Biaxial strain in the (0001) plane as a control parameter for the volume per atom of Ag3AsSe3 (R3c)

At which biaxial strain in the (0001) plane does the volume per atom of Ag3AsSe3 (R3c) reach 22.36 Å³, within 0.01 Å³? This section answers the question with PBEsol calculations in VASP 6.6.1. Calculations are available only at 0, +0.5, +1 and +1.5 %.

A first calculation at 0 % yields 22.24 Å³. So far the value is too low. It is known that stretching a crystal usually gives it more volume. The next run accordingly used +0.5 % and obtained 22.30 Å³.

A straight line through the last two runs reaches the target at about +1.00 %. The nearest available setting is +1 %, which gives 22.36 Å³. This meets the target 22.36 Å³ within the tolerance, and no further run is needed.